### Adjustment of biaxial strain in the (010) plane to a target mean nearest-neighbour distance in ReB4 (Immm)

The target is a mean nearest-neighbour distance of 1.873 Å for ReB4 (Immm), with a tolerance of 0.002 Å. The biaxial strain in the (010) plane is varied between runs, each calculated with PBE in GPAW. At settings other than 0, +0.75, +1.5 and +2.25 %, no runs could be done.

At 0 %, the first calculation yields 1.846 Å. The current result is too low, and stretching a crystal usually moves its atoms apart. This fixes the side on which the next setting is chosen. At +1.5 % the calculation gives 1.872 Å. With 1.872 Å at +1.5 %, the target of 1.873 Å is met.